# Target density of In5As3P2 (R3m) by varying the biaxial strain in the (11-20) plane

Using VASP 6.6.1 and PBEsol, we sought the biaxial strain in the (11-20) plane at which the density of In5As3P2 (R3m) comes to 5.38 g/cm³, with a tolerance of 0.01 g/cm³. The calculations are limited to -1.5, -0.75, 0, +0.75 and +1.5 %.

A first calculation at -0.75 % yields 5.33 g/cm³.

The value so far is too low. Since stretching a crystal usually lowers its density, the next setting is -1.5 %, which gives 5.38 g/cm³.

After two runs, -1.5 % gives 5.38 g/cm³, which meets the target.